Here the biaxial strain in the (11-20) plane is varied until the calculated minimum direct gap of GaN (wurtzite) lies within 0.030 eV of 3.133 eV. All runs use G0W0@PBE in VASP. Structural relaxation was carried out earlier with PBEsol, and the relaxed structures served as input for these calculations. No runs can be made between the listed settings, which are -1.5, 0, +1.5 and +3 %.

Starting at +3 %, the workflow obtains 2.486 eV. With the starting setting at the edge of what is available and its result below the target, the search can only proceed in one direction. It moves to 0 %, where the calculation returns 3.119 eV. With this, the target of 3.133 eV is met within the tolerance, and no further runs are needed.